At which pressure does TiCo6Mo (P-6m2) have a lattice parameter c of 3.9905 Å? Tolerance 0.0040 Å. Runs use PET-OMat-S in UPET. The available settings are 0, 4, 8 and 16 GPa. Nothing in between can be run.

Started at 0 GPa. Result: 4.0770 Å. Value too high at this point. Pressure usually shortens the lattice parameters, so we try 8 GPa next. The run gives 4.0280 Å. A line through the last two points hits the target near 14.1 GPa. Closest option is 16 GPa. Got 3.9892 Å. This is within the tolerance of the target. The search ends.

Full list of runs, in sequence:

\begin{tabular}{lr}
\hline
pressure (GPa) & c (Å) \\
\hline
0 & 4.0770 \\
8 & 4.0280 \\
16 & 3.9892 \\
\hline
\end{tabular}